Finding the biaxial strain in the (111) plane that gives CsSnI3 (cubic perovskite) the wanted mean nearest-neighbour distance

The question was at which biaxial strain in the (111) plane the mean nearest-neighbour distance of CsSnI3 (cubic perovskite) reached 3.311 Å, within 0.002 Å. I answered it with calculations using PBEsol in VASP. Only the settings -2.4, -1.6, -0.8 and 0 % were available for runs, so I could not check anything in between.

My first run was at 0 %. It gave 3.335 Å. With the result too high, I used the fact that stretching a crystal usually moves its atoms apart to pick the side of the next step. −1.6 % gave 3.312 Å. That was within the tolerance of the target, so the search stopped there.